Matching a target volume per atom within crystals of space group Cmmm

Which of 11 crystals of space group Cmmm has a volume per atom of 20.2 Å³, within 0.4 Å³? We calculate the volume per atom one candidate at a time with LDA in VASP 6.6.1.

We already know the mean atomic mass of all candidates, as the following table shows.

\begin{tabular}{lr}
\hline
candidate & mean atomic mass (u) \\
\hline
Cr3MoO12 & 28 \\
TiVSi2 & 39 \\
Mg6ZnCdO8 & 28 \\
Si3SnO8 & 28 \\
NaSrTa2O6 & 57 \\
AgMo & 102 \\
In2AgSn & 114 \\
In2AgAu & 134 \\
MoSnO4 & 46 \\
NbV2WO8 & 42 \\
CrWSi4 & 58 \\
\hline
\end{tabular}

Earlier results for crystals of space group Cmmm show that those with a higher mean atomic mass mostly have a larger volume per atom, and this guides the choice. The search begins with CrWSi4. Its volume per atom is 12.5 Å³. The result is too low, so we move to a crystal with a higher mean atomic mass: In2AgAu, with 134 u. It gives 20.1 Å³. The result identifies this crystal as the one sought, which completes the search.